# Finding a crystal of the required electron affinity among sheets that contain arsenic

We are looking for a crystal with an electron affinity of 3.5 eV, give or take 0.1 eV, among 8 sheets that contain arsenic. Each candidate is calculated in turn with HSE06@PBE, using GPAW. The geometries used here come from an earlier relaxation with PBEsol. Values of band gap already calculated for the candidates:

| candidate | band gap (eV) |
|---|---|
| In2SbAsTe3Se3 | 0.9 |
| As4SeS5 | 2.7 |
| BiAsS3 | 2.0 |
| AlBAs2 | 2.2 |
| As2Se2S | 2.3 |
| As4Se5S | 1.3 |
| BAs | 1.2 |
| As2O3 | 5.5 |

Among sheets that contain arsenic, a larger band gap has mostly gone with a smaller electron affinity in earlier results. The search uses this as a guide.

The first candidate is BiAsS3, and its electron affinity comes out as 4.2 eV. That is too high, so a crystal with a larger band gap is next: As4SeS5, whose band gap is 2.7 eV. It gives 3.4 eV. This is the crystal we were looking for, so the search stops here.